From a set of 12 crystals that contain silicon, a crystal with a minimum direct gap of 2.886 eV, allowing a deviation of 0.100 eV, is to be found. Each candidate is calculated individually in SIESTA at the PBE+D3(BJ) level. The geometries are those obtained from an earlier relaxation with PBE. The mean atomic mass of each candidate is already known and is listed in the following table.

| candidate | mean atomic mass (u) |
|---|---|
| SiO2 (rutile) | 20.03 |
| Si5GeN8 (R-3m) | 23.22 |
| Cu2HgSiSe4 (I-4) | 83.96 |
| MgZn3Si2Sn2N8 (C2) | 39.13 |
| Si3Ge3N8 (C2) | 29.59 |
| La3AgSiS7 (P6_3) | 64.76 |
| Si2GeN4 (Cc) | 26.40 |
| SiGe5N8 (R-3m) | 35.95 |
| Si3N4 (P6_3/m) | 20.04 |
| SnSiO4 (Pmmm) | 35.13 |
| Zn2SiO4 (I-42d) | 31.83 |
| Si4SnC5 (Imm2) | 29.11 |

Earlier results for crystals that contain silicon show that those with a higher mean atomic mass mostly have a smaller minimum direct gap. This is used to guide the choice of candidates.

For Si3N4, the first candidate, the calculated minimum direct gap is 4.338 eV. A higher mean atomic mass is sought in the next candidate because the last result lies above the target. This leads to SiGe5N8, with 35.95 u, which gives 2.069 eV. Drawing a straight line through the last two points, the target should sit near a mean atomic mass of 30.22 u. Si3Ge3N8 is nearest among those left, with 29.59 u, and comes out at 2.894 eV. This crystal is therefore accepted as the one looked for, and the search is concluded.